# A worked search: minimum direct gap across crystals of space group Cc

The task is to find a crystal with a minimum direct gap of 2.013 eV among 8 crystals of space group Cc. A result within 0.060 eV counts. We run PBEsol in Quantum ESPRESSO 7.5, one candidate at a time. The mean atomic mass needs no new calculation. Here are the known values for all candidates.

| candidate | mean atomic mass (u) |
|---|---|
| Si2GeN4 | 26 |
| BaB2S4 | 41 |
| Ti2N2O | 28 |
| Al2InN3 | 35 |
| SrLa2P2Cl2 | 71 |
| AlIn2P3 | 58 |
| SiGeP2O | 36 |
| ZnSiAsP | 50 |

Here a rule from crystals of space group Cc helps. As the mean atomic mass goes up, the minimum direct gap mostly goes down in these crystals. We choose accordingly. We begin with ZnSiAsP. Its calculated minimum direct gap is 1.025 eV. Since the value is too low, a crystal with a lower mean atomic mass is chosen next. This is Al2InN3, with 35 u, and it gives 2.004 eV. That is our crystal. In total we made two runs.